**Selecting a crystal from crystals that contain silicon by its density**

Which of 11 crystals that contain silicon has a density of 8.5 g/cm³, within 0.1 g/cm³? The density is calculated for one candidate at a time with vdW-DF-cx in SIESTA.

The mean atomic mass of each candidate is already known and is listed below.

| candidate | structure | mean atomic mass (u) |
|---|---|---|
| SiGe | P3m1 | 50.36 |
| Si6SnC | Cm | 37.40 |
| VSi2 | I4/mmm | 35.70 |
| NiSi2 | fluorite | 38.29 |
| SiSnC2 | P-4m2 | 42.70 |
| In4SiPb | R3m | 115.76 |
| TiNi3Si3Ge | Pm | 47.60 |
| VCoSi | half-Heusler | 45.99 |
| HfTiSi2 | Cmmm | 70.63 |
| Si3GeO8 | Pmmm | 23.74 |
| HfSiTe | P4/nmm | 111.39 |

In earlier results for crystals that contain silicon, the density mostly rises with the mean atomic mass, so that a higher mean atomic mass goes with a higher density. The candidates are chosen accordingly.

Starting with HfTiSi2, the calculated density is 7.3 g/cm³. The result is below the target. The search therefore moves to a crystal with a higher mean atomic mass, HfSiTe (111.39 u), which gives 8.5 g/cm³. This value matches 8.5 g/cm³ within the tolerance, so this crystal is the one that was looked for.